This entry determines the pressure at which CoCuAu2 (C2/m) attains a mean nearest-neighbour distance of 2.68 Å, within a tolerance of 0.01 Å. The calculations use EAM and were run in LAMMPS 22 Jul 2025. It should be understood that results can be obtained solely at 0, 3, 6 and 12 GPa.

Starting at 6 GPa, one obtains 2.64 Å. The next run uses 3 GPa and gives 2.66 Å. This setting was chosen because the value so far was too low, and pressure usually brings the atoms closer together.

On a linear estimate from the preceding two runs, the target should be met near 0.0 GPa. The next run is at 0 GPa, the nearest setting available, and gives 2.68 Å. The target is reached at 0 GPa, with 2.68 Å. A total of three runs was needed.